Search among crystals of three elements for a given formation energy

The search covers 11 crystals of three elements and looks for a formation energy of -1.591 eV/atom within 0.060 eV/atom. Each candidate is calculated in turn with r2SCAN in the unnamed code.

The table lists the mean nearest-neighbour distance for each candidate, taken from earlier calculations.

```json
[
  {"candidate": "HfTaSi", "structure": "P4/nmm", "mean nearest-neighbour distance (Å)": 2.72},
  {"candidate": "LaAl3Pt", "structure": "I4mm", "mean nearest-neighbour distance (Å)": 2.63},
  {"candidate": "HfTiO4", "structure": "P-4m2", "mean nearest-neighbour distance (Å)": 1.97},
  {"candidate": "Cd6TeS5", "structure": "C2", "mean nearest-neighbour distance (Å)": 2.57},
  {"candidate": "Cd8Cu3Pt", "structure": "Pm-3m", "mean nearest-neighbour distance (Å)": 2.70},
  {"candidate": "NbWC", "structure": "P4/nmm", "mean nearest-neighbour distance (Å)": 2.10},
  {"candidate": "Zr2AlN", "structure": "R-3m", "mean nearest-neighbour distance (Å)": 2.45},
  {"candidate": "InNi2Ag", "structure": "P4/mmm", "mean nearest-neighbour distance (Å)": 2.68},
  {"candidate": "Hf2CN", "structure": "Pmmn", "mean nearest-neighbour distance (Å)": 2.27},
  {"candidate": "ZnCuO2", "structure": "P3m1", "mean nearest-neighbour distance (Å)": 1.94},
  {"candidate": "ZrTa5C6", "structure": "P-3m1", "mean nearest-neighbour distance (Å)": 2.24}
]
```

Among crystals of three elements, earlier results show that a larger mean nearest-neighbour distance mostly goes with a higher formation energy. This guides the choice of candidates.

1. The search starts with Zr2AlN, whose formation energy comes out as -1.156 eV/atom.
2. Next, with a smaller mean nearest-neighbour distance: Hf2CN (2.27 Å), giving -1.592 eV/atom.

The crystal therefore meets the target -1.591 eV/atom, which completes the search.